We want the biaxial strain in the (11-20) plane at which GaCuO2 (P6_3/mmc) has an in-plane stress of 3.784 GPa, to within 0.400 GPa, and we find it with PET-OMAD-S calculations in UPET. The choice is limited to the settings that can actually be calculated, namely -1, -0.5, +0.5 and +1 %.

A first calculation at +0.5 % yields 1.901 GPa. With the current value too low, we can use a simple physical fact. More stretching needs more tensile stress. Following this, the search moves to +1 % and obtains 3.735 GPa. This meets the target of 3.784 GPa within the tolerance, so no further runs are needed. In all, the search took two runs.